## Screening crystals of space group P4/mmm for a chosen mean nearest-neighbour distance

Calculations with r2SCAN in VASP, one candidate at a time, are to find which of 10 crystals of space group P4/mmm has a mean nearest-neighbour distance of 2.165 Å within 0.030 Å.

For all candidates, the mean atomic mass is known in advance:

| candidate | mean atomic mass (u) |
|---|---|
| InP | 72.90 |
| HfNbCr2Mo4 | 94.90 |
| TiNb2N3 | 45.95 |
| Sr2VInO6 | 43.70 |
| MgHfAl2O6 | 35.28 |
| LaScAl2O6 | 33.38 |
| ZnSnS2 | 62.05 |
| SrTa2PbO6 | 75.27 |
| CeGa6Pd | 83.11 |
| Ba4CaSn5O15 | 56.92 |

Since earlier results for crystals of space group P4/mmm mostly pair a higher mean atomic mass with a larger mean nearest-neighbour distance, the search is steered accordingly. The calculation for LaScAl2O6, taken first, yields 1.984 Å. The result is too low, which points to a higher mean atomic mass. The next candidate is therefore TiNb2N3, with a mean atomic mass of 45.95 u, and it gives 2.166 Å. With this value inside the tolerance, the search is complete after two runs.